Tuning the density of ScAlO3 (R32) through the biaxial strain in the (10-10) plane

The aim of this part of the work was to locate the biaxial strain in the (10-10) plane for which the density of ScAlO3 (R32) equals 3.92 g/cm³ within a tolerance of 0.01 g/cm³. The calculations were carried out with PBE in VASP 6.6.1. Since runs are possible only at -1.5, -0.75, 0, +0.75 and +1.5 %, the answer is restricted to these values.

The first calculation, at 0 %, gives 3.85 g/cm³. It is known that stretching a crystal usually lowers its density. As the current result was too low, this pointed to -1.5 % as the next setting, and the run there gave 3.92 g/cm³. The result is thus within the tolerance, and the search concluded after two runs in total.